# The number of layers at which SnSeS (P3m1) attains a specified minimum direct gap

This brief records a search for the number of layers that brings the minimum direct gap of SnSeS (P3m1) to 0.79 eV, to within 0.02 eV, using LDA as implemented in GPAW. The geometries were not optimised in these runs but taken from relaxations performed with PBE+D3(BJ). Calculations are available only at the following settings: 1, 2, 3 and 4 layers.

At 2 layers, the initial calculation yields 1.06 eV.

Being too high, the result calls for a second run to establish the direction. At 4 layers, the value is 0.78 eV.

The value is sufficiently close to the target of 0.79 eV, and the search is complete after two runs.